The goal is a volume per atom of 20.6 Å³ for PtS (P4_2/mmc), within 0.4 Å³, by adjusting the share of S replaced by Te. The runs below were done with PET-OMAD-S in UPET. Runs can be set up at 0, 25, 50, 75 and 100 %, but not at any setting other than these.

At 75 % the result is 24.2 Å³. Too high so far. To see which way the value moves, a second run at 50 % is needed, and it gives 22.1 Å³. A linear estimate based on the last two runs suggests 32 %. The closest setting is 25 %, and the calculation there gives 20.3 Å³. That is within tolerance of the target, so the search stops here.